### A hunt through crystals of space group P3m1 for a given effective hole mass

Which of 11 crystals of space group P3m1 has an effective hole mass of 0.252 mₑ, within 0.020 mₑ? We calculate the effective hole mass of one candidate at a time with r2SCAN+rVV10 in VASP. We take the structures as relaxed with PBE+D3(BJ) and do not relax them again. The table below shows the minimum direct gap of every candidate, taken from earlier calculations.

| candidate | minimum direct gap (eV) |
|---|---|
| GaIn3Te2Se2 | 0.57 |
| GaIn3TeSe3 | 0.63 |
| ZrHf2Se2S4 | 1.50 |
| ZrSn4Se2S8 | 1.32 |
| Sn3Se5S | 1.07 |
| Zr2Se3S | 1.19 |
| W2Se3S | 1.43 |
| GaIn3Se2S2 | 0.96 |
| In4TeSeS2 | 0.52 |
| Zr2SeS3 | 1.32 |
| WMoTe2Se2 | 1.29 |

Among crystals of space group P3m1, a larger minimum direct gap mostly goes with a larger effective hole mass, according to earlier results. The search uses this to pick its next candidate. We begin with GaIn3Te2Se2, which gives 0.154 mₑ. The result falls short. The next candidate, GaIn3TeSe3, has a larger minimum direct gap of 0.63 eV and yields 0.169 mₑ. The last two results, joined by a straight line, suggest a minimum direct gap of about 0.96 eV. Among those left, GaIn3Se2S2 (0.96 eV) fits best. Its result is 0.266 mₑ. That matches the target of 0.252 mₑ, and the search ends after three runs.